## Adjusting the biaxial strain in the (001) plane to set the mean nearest-neighbour distance of Cd2SeS (P-4m2)

The search concerned Cd2SeS (P-4m2): at which biaxial strain in the (001) plane would its mean nearest-neighbour distance be 2.600 Å, within 0.001 Å? It was carried out with PBE in VASP. Calculations could be performed at -3.6, -2.4, -1.2 and 0 %, and at these settings alone.

The search began at 0 %, where the value came out at 2.606 Å.

Because stretching a crystal usually moves its atoms apart, and the value up to this point was too high, -2.4 % was taken as the next setting. It yielded 2.593 Å.

A straight line through the last two runs reached the target at about -1.1 %. The nearest available setting was -1.2 %, which gave 2.600 Å.

This result met the target of 2.600 Å within the tolerance, which ended the search after three runs.